Screening crystals of space group Pa-3 for a target minimum direct gap

Among 10 crystals of space group Pa-3, the search looks for a minimum direct gap of 3.24 eV, within 0.10 eV. Each candidate is calculated in turn with PBE in VASP 6.6.1.

For each candidate, the mean nearest-neighbour distance from earlier calculations is as follows.

```json
[
  {"candidate": "GeO2", "mean nearest-neighbour distance (Å)": 1.95},
  {"candidate": "RuSe2", "mean nearest-neighbour distance (Å)": 2.49},
  {"candidate": "GaHO2", "mean nearest-neighbour distance (Å)": 1.41},
  {"candidate": "MgF2", "mean nearest-neighbour distance (Å)": 2.04},
  {"candidate": "FeS2", "mean nearest-neighbour distance (Å)": 2.21},
  {"candidate": "HfS2O6", "mean nearest-neighbour distance (Å)": 1.61},
  {"candidate": "ZrS2O6", "mean nearest-neighbour distance (Å)": 1.61},
  {"candidate": "SnTe2O6", "mean nearest-neighbour distance (Å)": 1.92},
  {"candidate": "CdSe2", "mean nearest-neighbour distance (Å)": 2.55},
  {"candidate": "GaP", "mean nearest-neighbour distance (Å)": 2.34}
]
```

The choice is guided by earlier results for crystals of space group Pa-3: where the mean nearest-neighbour distance is larger, the minimum direct gap is mostly smaller. For HfS2O6, the first candidate, the result is 4.06 eV. The result exceeds the target, so the search moves to a larger mean nearest-neighbour distance: GeO2 (1.95 Å) yields 0.76 eV. Too low, so next is SnTe2O6, with its smaller mean nearest-neighbour distance (1.92 Å). It comes out at 3.18 eV. This is the crystal the search was for, and no further candidate is checked.